Among 8 indium-doped crystals that contain germanium, we look for one with a substitution energy of 1.2 eV, within 0.1 eV, calculating the substitution energy with PBEsol in VASP 6.6.1 for one candidate at a time.

Earlier calculations give the change in volume per atom for every candidate, as summarised in the following table.

| candidate | crystal structure | defect | change in volume (%) |
|---|---|---|---|
| Ta6SiGe | Pm-3 | In-doped, cell of 32 atoms | 1.599 |
| GeSb2Te4 | R-3m | In-doped, cell of 28 atoms | 0.894 |
| Si4Ge3Sn | P3m1 | In-doped, cell of 32 atoms | −0.239 |
| Si6GeSn | P-42m | In-doped, cell of 32 atoms | −0.057 |
| Cd2GeSnO6 | R3 | In-doped, cell of 40 atoms | 3.852 |
| Cu2HgGeS4 | I-42m | In-doped, +1.5% biaxial strain in the (001) plane, cell of 32 atoms | 0.379 |
| Si7Ge | R3m | In-doped, cell of 32 atoms | 1.661 |
| GeSnN2 | Ima2 | In-doped, cell of 32 atoms | −0.326 |

In earlier results for indium-doped crystals that contain germanium, candidates with a larger change in volume per atom mostly also had a higher substitution energy, so we let the change in volume per atom steer the search.

1. The first candidate is In-doped GeSb2Te4, with a substitution energy of −0.5 eV.
2. This is too low, so we turn to a crystal with a larger change in volume per atom: In-doped Cd2GeSnO6, whose change in volume per atom is 3.852 %. It gives 2.3 eV.
3. Since the value is too high, the next candidate should have a smaller change in volume per atom. We chose In-doped Si7Ge, with 1.661 %, and found 1.2 eV.

That result lies within the tolerance, which makes this crystal the one sought. The search took three runs in total.